The task is to find the biaxial strain in the (001) plane that brings the density of MgSc2V2Cd (Cmmm) to 4.615 g/cm³. A deviation of up to 0.007 g/cm³ is accepted. We use MACE-MPA-0 in MACE. Only the settings 0, +0.8, +1.6 and +2.4 % are available for runs.

At +0.8 %, the first run yields 4.600 g/cm³. The current result is too low. Because stretching a crystal usually lowers its density, the search turned to 0 %, which gave 4.636 g/cm³. The search ends without a match. The settings 0 % and +0.8 % are neighbours, and the target of 4.615 g/cm³ lies between their results. Neither result is within the tolerance. The closest is +0.8 %, with 4.600 g/cm³. A straight line between the two results reaches the target at about +0.47 %.